Goal: find which of 12 crystals of space group C2 that contain oxygen comes to a band gap of 4.459 eV, within 0.200 eV. I ran HSE06 in VASP, one candidate after another. The crystal structures were relaxed with PBEsol before these calculations. This table gives the mean atomic mass of each candidate, known before the search.

```
candidate     mean atomic mass (u)
ZrSi2O6                       27.0
Li2TaNbO6                     38.4
TiC2O6                        18.7
Si2CO6                        18.2
TiSn2O6                       42.4
ZrTi2O6                       31.4
CsAlSiO4                      36.0
ScInCu2W4O16                  53.3
LaScSi2O7                     32.0
HfTi2O6                       41.1
LaScHf2O7                     59.3
NbVAg6O8                      57.4
```

Among crystals of space group C2 that contain oxygen, a higher mean atomic mass has mostly gone with a smaller band gap in earlier results, so I let that guide which candidate to try.

I began with LaScSi2O7 and got 6.670 eV.

That is too high, so next is a crystal with a higher mean atomic mass: ScInCu2W4O16, with 53.3 u. It gives 1.675 eV.

The linear estimate from the last two points gives a mean atomic mass of about 41.4 u. Of the remaining crystals, HfTi2O6 comes closest at 41.1 u, with 5.502 eV.

A straight line through the last two results puts the target at a mean atomic mass of about 44.4 u. The nearest candidate left is TiSn2O6 (42.4 u), and it gives 4.432 eV.

This crystal is the match, and the search is finished after four runs.